We sought, among 10 crystals of two elements, a crystal with a minimum direct gap of 1.1 eV to within 0.2 eV. Candidates were calculated one after another with mBJ using VASP. Prior to these calculations, the geometries were relaxed with r2SCAN.

Below, each candidate is listed together with its known mean atomic mass.

```
candidate	structure	mean atomic mass (u)
AlP	P4_2/mnm	28.98
ZnS	wurtzite	48.72
PbS	NiAs type	119.63
Y2O3	Ia-3	45.16
SiGe2	Imma	57.78
GeO2	P3_121	34.88
LiN3	C2/m	12.24
Ga2O3	C2/m	37.49
In2O3	Pbcn	55.53
LiCl	rock salt	21.20
```

Earlier results establish a tendency within crystals of two elements: those with a higher mean atomic mass mostly have a smaller minimum direct gap. The candidates were chosen with this in mind.

For LiCl, the first candidate, the calculation yields 8.5 eV.

To lower the result, we selected a crystal with a higher mean atomic mass: PbS, at 119.63 u. Its calculation yields 0.7 eV.

As the result falls short of the target, we turned to a crystal with a lower mean atomic mass, namely SiGe2 (57.78 u), which yields 1.0 eV.

The result lies within the tolerance, and this crystal is therefore the one sought.